The task is to find the pressure at which Ta2NbW2C5 (R-3m) has a volume per atom of 10.472 Å³, within 0.010 Å³. Calculations with PBEsol, run in VASP 6.6.1, provide the answer. The available runs cover 0, 2.5, 5, 7.5 and 10 GPa and nothing in between.

The search opens at 0 GPa, where the result is 10.691 Å³. It is known that pressure lowers the volume per atom. With the current value too high, the search moves to 2.5 GPa and obtains 10.617 Å³. Drawing a straight line through the last two points puts the target near 7.4 GPa. The closest setting we can use is 7.5 GPa, and it yields 10.477 Å³. This lies close enough to the target to end the search.